At what strain along [0001] under uniaxial stress does Lu4Ag2AuIr (R-3m) reach a density of 12.899 g/cm³, to within 0.009 g/cm³? To find out, we run MACE-MPA-0 calculations in MACE 0.3.16 at several settings. Calculations are possible at -3.6, -2.4, -1.2 and 0 %, and at no other settings.

The first run, at 0 %, gives 12.714 g/cm³.

So far the value is too low, and stretching a crystal usually lowers its density. That points to −2.4 % as the next setting, and it gives 12.833 g/cm³.

The last two results, joined by a straight line, point to about −3.7 %. Running at the nearest available setting, −3.6 %, gives 12.894 g/cm³.

This meets the target within the tolerance. The search took three runs in total.